The aim is to establish the biaxial strain in the (0001) plane for which the volume per atom of FeNiPt (P3m1) lies within 0.02 Å³ of 13.05 Å³. To this end, runs at several settings were made with optB86b-vdW in VASP. The available settings are restricted to 0, +1, +2 and +3 %, and no intermediate values can be computed.

The search begins at 0 %, where the value obtained is 12.88 Å³. The next run uses +2 % and gives 13.21 Å³. This setting was chosen because the value so far was too low, and stretching a crystal usually gives it more volume. A linear estimate from the last two results places the target near +1.0 %. The run is therefore made at +1 %, the closest setting available, and yields 13.04 Å³. This result agrees with the target of 13.05 Å³ within the tolerance, and the search ends after three runs.